Using PBEsol in GPAW, I search for the thickness of a film with (010) faces that gives TaNbP2 (Pmm2) a mean nearest-neighbour distance of 2.4450 Å, with a tolerance of 0.0020 Å. The available settings are 5, 8.3, 11.6 and 14.9 Å. I cannot run the calculation at any other value.

The run at 11.6 Å comes first and gives 2.4716 Å. Since the result is too high and one point does not show the direction, I add a run at 14.9 Å. It yields 2.4809 Å. That moved away from the target. I turn around and try 5 Å, which gives 2.4458 Å. With that, the target is met and no further runs are needed.